### Setting the ionisation energy of Ga4Se3S (single layer) by adjusting the biaxial strain in its plane

At what biaxial strain in its plane does Ga4Se3S (single layer) reach an ionisation energy of 5.936 eV, to within 0.005 eV? Calculations with PBEsol in GPAW 26.7.0 answer this. Only the settings -1, -0.5, 0, +0.5 and +1 % are available for runs.

The first run, at 0 %, gives 5.965 eV. This is above the target. With only one point, the direction is not yet clear, so we try -0.5 % next, which gives 5.992 eV. A straight line through the last two runs reaches the target at about +0.54 %. The nearest available setting is +0.5 %, which gives 5.939 eV. This meets the target of 5.936 eV within the tolerance, so no further runs are needed.